I look for the pressure that gives TaNbC2 (P4/mmm) a Fermi velocity of 8.716 ×10⁵ m/s, within 0.010 ×10⁵ m/s. Method: PBEsol, run in VASP. I can only run the calculation at 0, 2.5, 5 and 10 GPa.

I begin with 0 GPa and get 8.660 ×10⁵ m/s.

Since the first run sat at an extreme setting and gave too low a value, only one direction is left to search. The next run used 2.5 GPa. It gave 8.713 ×10⁵ m/s. This result is within the tolerance, so no further runs are needed.